We want to find the biaxial strain in the (001) plane that brings the volume per atom of Zr4As4C (I4/mmm) to 25.626 Å³, within 0.030 Å³. The volume per atom is calculated with PBEsol, using VASP 6.6.1. The available settings are limited to -3.6, -2.4, -1.2 and 0 %, and no runs are possible between or beyond them.

A first run at 0 % gives 25.777 Å³.

So far the result is too high. It is known that stretching a crystal usually gives it more volume, and this points to −1.2 % as the next setting. That run gives 25.621 Å³.

That result is close enough to 25.626 Å³, and the search stops.